**Which of the crystals that contain tungsten has the wanted volume per atom**

Which of these 14 crystals that contain tungsten has a volume per atom of 10.80 Å³, within 0.30 Å³? I answered this with PBE calculations in VASP 6.6.1, one candidate after another.

For each candidate the table gives the known mean atomic mass.

```
candidate          mean atomic mass (u)
WP (NiAs type)                    107.4
Zr4V4ReW3 (C2/m)                  108.9
WMoO6 (C2/m)                       47.0
HfWN (Cmmm)                       125.4
HfW5Si9 (Fmm2)                     90.0
MgCd2WO6 (I4/m)                    52.9
WSnO5 (Pm)                         54.6
Pd2W3Si3Ge (Fmm2)                 102.4
Li2NiW2O8 (P-1)                    43.7
TaW2Mo2 (Fmm2)                    148.1
TiWO5 (Pmm2)                       44.5
TiAl4W (F-43m)                     56.6
TaW3N4 (Amm2)                      98.6
Hf3TiW8 (R3m)                     171.2
```

For crystals that contain tungsten, earlier results suggest that the volume per atom is mostly larger when the mean atomic mass is higher. I pick the next candidate with this in mind.

The first run, on Pd2W3Si3Ge, gives 15.07 Å³.

To bring the value down I go to a lower mean atomic mass: Li2NiW2O8 at 43.7 u gives 10.60 Å³.

That matches the target of 10.80 Å³, so the search ends here after two runs.